The aim was to identify the strain along [0001] under uniaxial stress at which GeSnSe4 (P-3m1) has a uniaxial stress of 0.401 GPa, within 0.050 GPa. To this end, rev-vdW-DF2 calculations were carried out with VASP. The available settings are restricted to -2.4, -1.2, +1.2 and +2.4 %.

A value of -0.259 GPa resulted from the initial run at -1.2 %. The value obtained so far was too low. Since more stretching needs more tensile stress, the search moved to +2.4 %, which gave 0.391 GPa. At +2.4 %, the value of 0.391 GPa agrees with the target of 0.401 GPa, so no further runs were needed beyond these two runs.